This section describes how I searched for the share of Br replaced by Cl at which the formation energy of BeBr2 (Ibam) equals -1.41 eV/atom within 0.02 eV/atom, with calculations at the rev-vdW-DF2 level in VASP 6.6.1. Only 0, 25, 50, 75 and 100 % can be used as settings.

Starting at 100 %, I obtain -1.58 eV/atom. The value from the first run, taken at an end of the range, was too low. The settings left to try all lie on the same side of it. Of these, 75 % is next, with a result of -1.49 eV/atom. A straight line through the last two runs reaches the target at about 53 %. The nearest available setting is 50 %, which gives -1.41 eV/atom. This falls within the tolerance, which ends the search after three runs.